Locating the biaxial strain in its plane that yields the required minimum direct gap in WMoSe2S2 (single layer)

Runs with PBEsol in FLEUR are used to determine the biaxial strain in its plane at which WMoSe2S2 (single layer) has a minimum direct gap of 1.43 eV, within 0.01 eV. Before these calculations, the structures had been relaxed using PBE. Calculations are available only at 0, +0.75, +1.5 and +2.25 %.

Starting at 0 %, the result is 1.48 eV.

A value above the target from the first run, taken at an end of the range, leaves only one direction open. Next in that direction is +1.5 %, with a result of 1.37 eV.

The last two runs, joined by a straight line, reach the target at approximately +0.68 %. The next run is therefore at +0.75 %, which gives 1.43 eV.

That is close enough to the target of 1.43 eV, and the search stops after three runs.